This section describes how I searched 9 crystals that contain tungsten for a formation energy of -0.9121 eV/atom (within 0.0200 eV/atom), computing the formation energy for each candidate in turn with PBE+D3(BJ) in VASP 6.6.1. The table below gives the volume per atom of every candidate, taken from earlier calculations.

| candidate | structure | volume per atom (Å³) |
|---|---|---|
| Ta2W2TeSe7 | Cm | 21.10 |
| WSeS | R3m | 18.51 |
| NbW3Se4S4 | Pm | 18.88 |
| W3SnTe3Se5 | Pm | 23.26 |
| W4TeS7 | P3m1 | 18.16 |
| W3MoSeS7 | P3m1 | 17.67 |
| Nb2W2SeS7 | P3m1 | 18.30 |
| WMoTeSe3 | C2/m | 20.92 |
| Ta2W2Se3S5 | Pm | 19.05 |

Earlier results for crystals that contain tungsten show that those with a larger volume per atom mostly have a higher formation energy. I used this to guide the choice of the next candidate.

Starting with NbW3Se4S4, I obtain -0.8106 eV/atom.

To bring the result down, I turned to W4TeS7, which has a smaller volume per atom of 18.16 Å³. Its result is -0.8051 eV/atom.

This does not follow the rule of thumb: W4TeS7 lies further from the target. The volume per atom alone therefore does not decide the result, and I continued. Since the result exceeds the target, the next candidate has a smaller volume per atom. I took W3MoSeS7 (17.67 Å³) and obtained -0.9171 eV/atom.

With this result, the crystal meets the target value -0.9121 eV/atom, and no further candidates were needed.